A screen of single layers that contain selenium by electron affinity

The question addressed here is which of 10 single layers that contain selenium reaches an electron affinity of 3.79 eV, allowing a deviation of 0.02 eV. Candidates were calculated singly with r2SCAN in GPAW 26.7.0. Before these calculations, all structures were relaxed with PBE.

The table below gives, for each candidate, the band gap obtained in earlier calculations.

| candidate | band gap (eV) |
|---|---|
| Hf3SeS5 | 1.4 |
| HfPtSe4 | 1.1 |
| Hf4Se5S3 | 1.0 |
| ZrHfSe2S2 | 0.9 |
| ZrHf3Te4Se4 | 0.5 |
| HfSeS | 1.1 |
| ZrSe2 | 0.8 |
| GaSe | 2.3 |
| InGeBiSe4 | 0.9 |
| HfTiSe4 | 0.2 |

Within single layers that contain selenium, the band gap and the electron affinity have mostly moved in opposite directions in earlier results, those with a larger band gap having a smaller electron affinity. The next candidate is chosen accordingly. Starting with Hf4Se5S3, the result is 5.00 eV. As the result exceeds the target, the search moves to a larger band gap. The next candidate, GaSe (2.3 eV), yields 3.80 eV. This is the crystal that was looked for, and the search concludes after two runs.